# Determination of the strain along [0001] under uniaxial stress at which CoPdO2 (R-3m) attains a specified Fermi velocity

This entry determines, by calculations with PBEsol in VASP 6.6.1, the strain along [0001] under uniaxial stress that brings the Fermi velocity of CoPdO2 (R-3m) to 4.43 ×10⁵ m/s within 0.06 ×10⁵ m/s. Calculations are available at the following settings only: -2, -1, 0, +1 and +2 %.

The initial run is made at 0 % and gives 5.12 ×10⁵ m/s. The value exceeds the target. As one run does not reveal the direction, +2 % is tried next, giving 4.46 ×10⁵ m/s. The result meets the target within the tolerance, and the search stops here, after two runs.